At which share of Cu replaced by Al does the bulk modulus of Cu (fcc) reach 111.89 GPa, within 5.00 GPa? PBEsol calculations in VASP 6.6.1 are used to find out. Runs are available only at 0, 25, 50, 75 and 100 %.

At 75 %, the starting point, the result is 100.66 GPa. The result is below the target. To learn the direction, a run at 100 % follows, which gives 82.15 GPa. A straight line through the last two runs reaches the target at about 60 %. The nearest available setting, 50 %, gives 123.72 GPa. Neither 50 % nor 75 % gives a result within the tolerance, although the target of 111.89 GPa falls between them. These are neighbouring settings, so no other choice remains. The closest result is 100.66 GPa, for 75 %, and a straight line between the two points reaches the target at about 63 %.

All runs are collected in the following table, in the order of calculation.

```
share replaced (%)  bulk modulus (GPa)
75                              100.66
100                              82.15
50                              123.72
```